### Searching among crystals that contain strontium for a target volume per atom

For a set of 10 crystals that contain strontium, the task is to find one with a volume per atom of 23.0 Å³, within 1.0 Å³. Candidates are calculated one by one with PBE in VASP 6.6.1. Each candidate's mean atomic mass is known in advance and is given in the following table.

```
candidate                   mean atomic mass (u)
SrTiTe3 (cubic perovskite)                 103.7
CsSrMg6 (Amm2)                              45.8
SrSc (P6_3/mmc)                             66.3
SrBe (WC type)                              48.3
NaSr2 (I4/mmm)                              66.1
Sr3Si (P4/mmm)                              72.7
SrAlO (P-6m2)                               43.5
SrAl3 (Cu3Au type)                          42.1
Sr4TmSi (Cmmm)                              91.2
Sr2Br (Pmmn)                                85.0
```

Among crystals that contain strontium, a higher mean atomic mass has mostly come with a larger volume per atom in earlier results. The search used this to decide which candidate to try.

We start with NaSr2, which gives a volume per atom of 62.7 Å³. Too high, so a crystal with a lower mean atomic mass is tried: SrAl3, at 42.1 u, which gives 22.4 Å³. This is within the tolerance, and the search ended after two runs with this crystal.